Among 12 crystals that contain oxygen, we look for one with a density of 5.224 g/cm³ within 0.100 g/cm³, calculating the density with vdW-DF-C09 in SIESTA 5.4.2 for one candidate at a time. The table below lists the known mean atomic mass of every candidate.

| candidate | mean atomic mass (u) |
|---|---|
| HfTiPb2O6 (P4/mmm) | 73.7 |
| Sr2RuS2O2 (Imm2) | 53.2 |
| TiNbV2O8 (C2/m) | 30.9 |
| VGaO4 (Cmmm) | 30.8 |
| NaLaTi2O6 (P4/mmm) | 35.4 |
| Sr2SO (P4/mmm) | 55.8 |
| ScAlBi2O6 (R3) | 58.6 |
| SrZrO3 (I4/mcm) | 45.4 |
| ZrHfSO3 (Pmm2) | 58.3 |
| ZnSnO3 (R3m) | 46.4 |
| Sr2SiO4 (I4/mmm) | 38.2 |
| Na2TaNbO6 (R3) | 41.6 |

Earlier results for crystals that contain oxygen show that those with a higher mean atomic mass mostly have a higher density. This guides the choice of candidates.

We calculate NaLaTi2O6 first and obtain 5.041 g/cm³. Since the result is too low, the next candidate has a higher mean atomic mass. We choose Sr2SiO4 (38.2 u) and obtain 5.283 g/cm³. This crystal is the one the search looks for, so it ends here.